This search looks for the biaxial strain in the (001) plane that brings the volume per atom of ScAl2InN4 (P2/m) to 10.01 Å³, to within 0.03 Å³, using PBE in VASP 6.6.1. Runs are available at -2, -1, 0, +1 and +2 % and at no other settings.

The first run, at +1 %, gives 10.52 Å³. So far the result is too high. Physics offers a guide here: stretching a crystal usually gives it more volume. Following that hint, the next run uses -1 % and yields 10.18 Å³.

On a linear estimate, the target lies at about -2.0 %. The nearest setting that can be used is -2 %, and it gives 10.01 Å³. This is within the tolerance of the target value, so no further runs are needed.